This entry records a search for the pressure that brings the c-axis Drude plasma energy of MgB2 (P6/mmm) to 7.01 eV, with a tolerance of 0.04 eV. Each run uses PBEsol in the unnamed code. The settings open to calculation are limited to 0, 5, 10 and 20 GPa.

A first run at 0 GPa yields 6.81 eV.

With the first result too low at an end of the range, only one side of the settings was left to try. Setting 5 GPa came next and yielded 7.00 eV.

The result is within the tolerance, and no further runs are needed.